## Co3Ni2Pd2 (R3m): biaxial strain in the (0001) plane needed for a given strain normal to the plane

At which biaxial strain in the (0001) plane does Co3Ni2Pd2 (R3m) have a strain normal to the plane of −0.820 %? Tolerance 0.100 %. Runs use PET-OMat-S in UPET 0.3.1. Settings are limited to -1.6, -0.8, +0.8 and +1.6 %. Other values cannot be run.

At −0.8 % the value is 0.514 %. +0.8 % is next, because a crystal that is stretched in a plane usually gets thinner across it and the value so far is too high. It gives −0.529 %. From a straight line through the last two results: about +1.25 %. Nearest setting, +1.6 %, gives −1.067 %. There is no setting that works. +0.8 % gives a result on one side of −0.820 %, +1.6 % on the other. Both are outside the tolerance. We keep +1.6 %, with −1.067 %, as the closest. Between the two, a straight line reaches the target at about +1.23 %.